**Finding a crystal with a given minimum direct gap among crystals of space group R-3c**

Calculations with GLLB-SC (GPAW) were run on one candidate after the other to find which of 10 crystals of space group R-3c has a minimum direct gap of 6.0 eV, with a tolerance of 0.3 eV. Structural relaxation had been carried out separately with PBEsol, prior to the calculations reported here. The table that follows gives the mean atomic mass of each candidate, known in advance.

| candidate | mean atomic mass (u) |
|---|---|
| ZnCO3 | 25.1 |
| InBO3 | 34.7 |
| GaF3 | 31.7 |
| BaCO3 | 39.5 |
| AgNO3 | 34.0 |
| AlBO3 | 17.2 |
| LiTaO3 | 47.2 |
| IrF3 | 62.3 |
| ScBO3 | 20.8 |
| ScF3 | 25.5 |

In earlier results for crystals of space group R-3c, a higher mean atomic mass usually came with a smaller minimum direct gap. Candidates were selected with this in mind.

For ScF3, the first candidate, the result is 11.1 eV. Too high. A crystal with a higher mean atomic mass is chosen, LiTaO3 (47.2 u), and gives 5.9 eV. The search thus ends with this crystal, which meets the target within the tolerance.